Among 11 crystals that contain nickel, we want one whose maximum atomic spin moment is 0.842 μB, within 0.080 μB. The maximum atomic spin moment comes from BLYP calculations in SIESTA, one crystal at a time. The crystal structures were relaxed beforehand with another method, PBEsol. Here is the density of states near the Fermi level for each candidate, taken from earlier calculations.

```
candidate        DOS within 0.2 eV of the Fermi level (states/eV per atom)
CoNi (R-3m)                                                          1.051
Co4NiRh (P3m1)                                                       1.227
FeCo2NiB2 (Cm)                                                       1.017
FeNiPd (Imm2)                                                        0.691
FeNi (R-3m)                                                          0.842
MnCoNiPd (Pmm2)                                                      0.801
FeCoNiPd (Pmmm)                                                      0.714
Fe3CoNi2 (P3m1)                                                      1.289
CoNiPt2 (Pmmm)                                                       1.143
NiPtRh6 (P-6m2)                                                      1.718
VNiPd (P4/nmm)                                                       0.957
```

Which candidate comes next? For crystals that contain nickel, earlier results help. A higher density of states near the Fermi level there mostly means a smaller maximum atomic spin moment.

Candidate 1 is CoNiPt2. We get a maximum atomic spin moment of 1.835 μB. Too high. We move to a higher density of states near the Fermi level and choose NiPtRh6, whose density of states near the Fermi level is 1.718 states/eV per atom. The result is 0.808 μB. This matches the target of 0.842 μB. The search ends here.